A target substitution energy among point defects in crystals that contain gallium

We look for a substitution energy of 2.06 eV, within 0.20 eV, among 12 point defects in crystals that contain gallium. The candidates are calculated one after the other with PBE, run in VASP 6.6.1. For every candidate, the change in volume per atom is already known from earlier calculations. Here they are.

| candidate | crystal structure | defect | change in volume (%) |
|---|---|---|---|
| Al2Ga3P5 | R3m | Ge-doped, cell of 30 atoms | 1.093 |
| GaInCu2O4 | P-3m1 | Pb-doped, cell of 32 atoms | 5.649 |
| Mg2ScGa3O8 | Cm | Ge-doped, cell of 28 atoms | 1.145 |
| GaIn2SbAs2 | P3m1 | Zn-doped, cell of 24 atoms | −0.521 |
| BaGaCuP2 | I-4m2 | Ge-doped, cell of 25 atoms | 0.801 |
| Sc3GaN4 | R-3m | Ge-doped, cell of 32 atoms | −0.471 |
| Ga3Sb2P | P3m1 | S-doped, cell of 36 atoms | 0.711 |
| GaIn3As2P2 | P-4m2 | Ge-doped, cell of 32 atoms | 0.811 |
| GaIn2Sb2As | P3m1 | Al-doped, cell of 24 atoms | −1.834 |
| BaLaGaO4 | P2_12_12_1 | Cd-doped, cell of 28 atoms | 1.628 |
| Al5GaN6 | Cm | Ge-doped, cell of 24 atoms | 2.486 |
| Li4GaAu2Pb | R3m | In-doped, cell of 32 atoms | −1.075 |

Earlier results for point defects in crystals that contain gallium show that those with a larger change in volume per atom mostly have a higher substitution energy. We use this to guide the choice. The first candidate is Pb-doped GaInCu2O4, which gives 2.39 eV. The value is above the target. We therefore choose Ge-doped Al5GaN6, which has a smaller change in volume per atom of 2.486 %, and obtain 4.64 eV. With Ge-doped Al5GaN6 we moved away from the target, not toward it. The change in volume per atom is a guide, not a rule, so the search continues. We are above the target, so the next crystal should have a smaller change in volume per atom. Zn-doped GaIn2SbAs2 fits, with −0.521 %, and gives 0.51 eV. A linear estimate from the last two results points to a change in volume per atom of about 0.608 %. Among the remaining crystals, S-doped Ga3Sb2P is closest at 0.711 %, and it yields 0.02 eV. The result for S-doped Ga3Sb2P moved away from the target, against the rule of thumb. So the change in volume per atom is not all that matters. The search goes on. We are below the target, so the next crystal should have a larger change in volume per atom. Cd-doped BaLaGaO4 fits, with 1.628 %, and gives 4.04 eV. From the last two points, a straight line gives a change in volume per atom of about 1.176 % for the target. We pick Ge-doped Mg2ScGa3O8, whose change in volume per atom of 1.145 % is nearest, and obtain 2.02 eV. That is close enough to 2.06 eV, and the search ends with this crystal.